For TiReSi (P-62m), the strain along [0001] under uniaxial stress is sought at which the volume per atom comes to 14.621 Å³, with a tolerance of 0.010 Å³. The runs are PBE calculations performed in the unnamed plane-wave code. The set of settings at which runs are possible is limited to 0, +1, +2 and +3 %.

The search begins at 0 %, where the value is 14.476 Å³.

The current value is too low. It is known that stretching a crystal usually gives it more volume. The search therefore moves to +2 %, which yields 14.624 Å³.

The target, 14.621 Å³, is thus reached within the tolerance after two runs.